The task was to find the share of Cd replaced by Ga at which the volume per atom of NaCd3 (Fm-3m) reached 21.41 Å³, within 0.20 Å³. This was determined with PBE calculations in VASP 6.6.1. The available runs covered 0, 33.3, 66.7 and 100 %, and nothing in between or beyond.

The first run, at 33.3 %, gave 22.50 Å³.
Too high. A further run at 100 % was made to establish the direction and returned 20.02 Å³.
A straight-line estimate through the last two results gave roughly 63 %. Rounded to the nearest available setting, 66.7 %, this yielded 21.36 Å³.
The tolerance was met, and the search ended here.